Goal: find, among 9 crystals of two elements, a crystal whose density is within 0.4 g/cm³ of 2.8 g/cm³. The density of each candidate is calculated separately with PBE in VASP.

The mean atomic mass of each candidate is already known and listed below.

```
candidate,mean atomic mass (u)
RuB4 (P-43m),28.86
Pt9Rh7 (P1),154.76
Hf2H (CdI2 type),119.33
Zr3S2 (I4/mmm),67.56
MnAs (rock salt),64.93
B2Se (Pmna),33.53
Ti2Si3 (P4/mmm),36.00
CsAg2 (P6/mmm),116.22
SbP2 (C2/c),61.24
```

For crystals of two elements, earlier results indicate that the density is mostly higher where the mean atomic mass is higher. The choice of candidates follows this trend.

First, Zr3S2 is calculated. Its density is 5.8 g/cm³. That is too high, so a crystal with a lower mean atomic mass comes next: Ti2Si3, with a mean atomic mass of 36.00 u. It gives 2.1 g/cm³. That is too low, so a crystal with a higher mean atomic mass comes next: SbP2, with a mean atomic mass of 61.24 u. It gives 4.2 g/cm³. With three runs completed, the results and the guiding rule narrow the mean atomic mass of the wanted crystal to the range from 36.00 u to 61.24 u. The candidate list contains no untried crystal in this range, so the search ends here. The nearest result was 2.1 g/cm³, for Ti2Si3.